The task is to find the biaxial strain in its plane at which the maximum zone-centre phonon frequency without LO shift of HfBrN (single layer) reaches 614 cm⁻¹, within 5 cm⁻¹, using PET-OMat-S+D3(BJ) calculations in UPET. Runs are possible at 0, +1, +2 and +3 % only, so the answer has to be one of these settings.

At 0 %, the first run yields 678 cm⁻¹. With the first setting already at the limit of the range and its result too high, every remaining candidate lies on one side. Next in line is +2 %, with a result of 627 cm⁻¹.

Moving in the right direction but falling short, the search continues at +3 %, which gives 602 cm⁻¹. Since the target of 614 cm⁻¹ falls between the results for +2 % and +3 %, and no setting lies between these two, no run can meet the tolerance. Setting +3 % gives the closest value, 602 cm⁻¹. Interpolating linearly, the target would be reached at about +2.5 %.